Which of 10 films that contain tin has an ionisation energy of 5.4 eV, within 0.2 eV? To find out, we calculate the ionisation energy with HSE06@PBE in GPAW, one candidate at a time. The structures themselves were not relaxed in these calculations. That step had been done earlier with r2SCAN. The band gap of every candidate is known from previous calculations. Here they are:

| candidate | crystal structure | film | band gap (eV) |
|---|---|---|---|
| SnO2(110) | rutile | 6.8 Å | 2.7 |
| BaSnS2(010) | P2_1/c | 18.1 Å | 2.5 |
| SrSnS2(010) | P2_1/c | 17.5 Å | 2.1 |
| SiSn(11-20) | wurtzite | 6.3 Å, H-capped | 2.6 |
| GeSnTe2(010) | Cm | 12.9 Å | 1.0 |
| Zn2SnO4(010) | Pbam | 14.6 Å | 3.1 |
| Ge2SnN4(010) | P2_1/m | 4.8 Å | 0.9 |
| Si4GeSn(11-20) | P3m1 | 4.0 Å, H-capped | 2.7 |
| SnPbTeSe(11-20) | R3m | 8.8 Å | 1.3 |
| HfSnO4(110) | I4_1md | 7.2 Å | 4.0 |

Past results for films that contain tin point the way, since a larger band gap in these crystals has mostly come with a higher ionisation energy.

The search begins with BaSnS2(010), giving 4.3 eV. The value lies below the target. A crystal with a larger band gap should help, so Zn2SnO4(010) (3.1 eV) is next, giving 7.6 eV. The result is above the target, so we turn to a crystal with a smaller band gap, namely SiSn(11-20) (2.6 eV), which gives 5.4 eV. This is the crystal we were looking for.